The volume per atom of crystals of space group P-4m2: a screening for a target value

Among 12 crystals of space group P-4m2, the aim is to find one with a volume per atom of 20.8 Å³, within 0.7 Å³. The volume per atom is calculated with PBEsol in VASP, one candidate at a time.

The following table gives the known mean atomic mass of each candidate.

```
candidate,mean atomic mass (u)
TiCo8Mo3,67
Hf3WO8,71
CdSnAs2,95
Zr2InBiTe2,127
Zn2BeHgTe4,106
Al2Co2CuPt,72
AlCuTe2,86
KNa3Al2In2,49
In2AsN,80
TaSi3Ge4,69
AlFeCo3Pd3,72
ZrSeO,62
```

The choice among candidates rests on a trend seen earlier for crystals of space group P-4m2. There, a larger volume per atom mostly accompanies a higher mean atomic mass. The calculation begins with Zr2InBiTe2 and yields 24.4 Å³. The target lies below this value. The next crystal should have a lower mean atomic mass, and Zn2BeHgTe4, at 106 u, is chosen. Its result is 27.9 Å³. For Zn2BeHgTe4, the value moved the wrong way. The mean atomic mass alone does not determine the result. Further candidates are examined. Since the result is too high, a candidate with a lower mean atomic mass is chosen. In2AsN has a mean atomic mass of 80 u and gives 21.1 Å³. This crystal meets the target of 20.8 Å³ within the tolerance. Three runs were needed in total.